Reaching a target surface energy in ScIn3 (Cu3Au type) by adjusting the thickness of a film with (111) faces

We want to find the thickness of a film with (111) faces at which ScIn3 (Cu3Au type) has a surface energy of 0.71 J/m², give or take 0.01 J/m². To find it, we run PBEsol calculations in Quantum ESPRESSO. The available settings are limited to 5.1, 7.7, 10.3 and 12.9 Å.

Starting at 5.1 Å, the result is 0.84 J/m². The first run already used a setting at one end of the range, and its result came out too high. That leaves only the settings on one side, so the next run uses 10.3 Å, which gives 0.73 J/m².

Still short of the target, though closer. Going further, to 12.9 Å, we obtain 0.71 J/m². This lies within the tolerance around the target of 0.71 J/m², and the search stops after three runs.